The search covers 13 crystals that contain phosphorus, of which one with a minimum direct gap of 4.713 eV, to within 0.080 eV, is required. Each candidate is calculated individually with CAM-B3LYP in VASP 6.6.1. These calculations start from structures that had already been relaxed with r2SCAN. Each candidate is listed below with its mean atomic mass, which does not need to be calculated.

| candidate | mean atomic mass (u) |
|---|---|
| GaP (zinc blende) | 50.3 |
| Ga3SbAsP (Cm) | 72.8 |
| B3SbAsP (Cm) | 43.3 |
| Al2InAsP2 (Imm2) | 50.9 |
| Al2InP2N (Imm2) | 40.8 |
| In3SbAsP (Cm) | 95.4 |
| AlGa3P4 (P-43m) | 45.0 |
| InP (zinc blende) | 72.9 |
| AlGaPN (Pmc2_1) | 35.4 |
| GaP (wurtzite) | 50.3 |
| CuPN2 (I-42d) | 30.6 |
| Al5Ga3As4P4 (Cm) | 48.0 |
| Al2InSbP2 (Imm2) | 58.7 |

For crystals that contain phosphorus, earlier results suggest that a higher mean atomic mass usually accompanies a smaller minimum direct gap, and the candidates are chosen with this in mind.

1. The first candidate is InP, for which the minimum direct gap comes out as 3.750 eV.
2. This result is too low, so a crystal with a lower mean atomic mass is taken next: Al2InSbP2, with a mean atomic mass of 58.7 u. It gives 3.586 eV.
3. With Al2InSbP2, the result moves away from the target, in contrast to what the rule of thumb suggests. Since the mean atomic mass is clearly not decisive by itself, the search is continued. Being too low, this value points to a crystal with a lower mean atomic mass. B3SbAsP, with 43.3 u, is calculated next and gives 4.727 eV.

The result matches the target of 4.713 eV, so this crystal is the one sought.